The question addressed was which of 9 films that contain tellurium would have an ionisation energy of 5.571 eV with a tolerance of 0.040 eV. Calculations with HSE06@PBE in GPAW were performed on one candidate at a time. The calculations used structures that had previously been relaxed with PBE. The following table records the band gap of the candidates, taken from calculations made earlier.

| candidate | crystal structure | film | band gap (eV) |
|---|---|---|---|
| Cd3TeSeS(100) | Imm2 | 4.4 Å | 2.3 |
| MgZnTe2(110) | Pmc2_1 | 7.8 Å | 2.9 |
| BeTe(10-10) | wurtzite | 13.8 Å | 2.8 |
| Ge2SnTeSe2(11-20) | P3m1 | 8.3 Å | 1.2 |
| SrTe2(001) | Pa-3 | 7.9 Å | 2.4 |
| As2Te3(100) | C2/m | 13.9 Å | 0.9 |
| Zn4TeSeS2(010) | Cm | 4.0 Å | 3.5 |
| Zn3Te2S(010) | Cm | 6.3 Å | 2.4 |
| ZnCdHgTe3(010) | Cm | 6.9 Å | 1.9 |

For films that contain tellurium, previous results indicated that the band gap and the ionisation energy mostly rose together, those with a larger band gap having a higher ionisation energy. This informed the selection. As2Te3(100) was calculated first, and its ionisation energy was found to be 5.058 eV. Being too low, the result led to the choice of ZnCdHgTe3(010), a crystal with a larger band gap of 1.9 eV, which yielded 5.608 eV. This result identified the crystal that had been sought, after two runs.